Runs with r2SCAN in VASP 6.6.1 were used to locate the pressure at which the mean nearest-neighbour distance of TiBiO3 (cubic perovskite) equals 2.131 Å to within 0.001 Å. Runs are restricted to the following settings: 0, 2, 4 and 8 GPa.

I started at 8 GPa, which gives 2.108 Å. So far the value is too low. The next setting follows from the fact that pressure usually brings the atoms closer together, which points to 4 GPa. Its result is 2.121 Å. The straight line through the two most recent points crosses the target at about 0.9 GPa. Running at 0 GPa, the nearest option, gives 2.135 Å. Linearly, the last two runs point to about 1.1 GPa. The nearest setting is 2 GPa, and the calculation there gives 2.128 Å. There is no setting between 0 GPa and 2 GPa, and the target of 2.131 Å sits between their results without either being within the tolerance. The closest is 2 GPa, giving 2.128 Å. A linear estimate for the target is about 1.1 GPa.

All runs mentioned so far are collected below in the order they were run.

| pressure (GPa) | mean nearest-neighbour distance (Å) |
|---|---|
| 8 | 2.108 |
| 4 | 2.121 |
| 0 | 2.135 |
| 2 | 2.128 |